GaInS3 (R3c): adjusting biaxial strain in the (0001) plane to reach a given strain normal to the plane

The question is which biaxial strain in the (0001) plane gives GaInS3 (R3c) a strain normal to the plane of 2.430 %, allowing a deviation of 0.200 %. I answer it with the unnamed code, at the PBEsol level. I can only run calculations at the following settings: -3, -1.5, +1.5 and +3 %.

Beginning with +3 %, I get -2.345 %. Because a crystal that is stretched in a plane usually gets thinner across it, a value that is too low tells me which side to search. I choose +1.5 % and obtain -1.185 %. Drawing a straight line through the two latest results, I expect the target at roughly -3.2 %. The nearest setting I can use is -3 %. It gives 2.486 %. With this value inside the tolerance, the search is complete after three runs.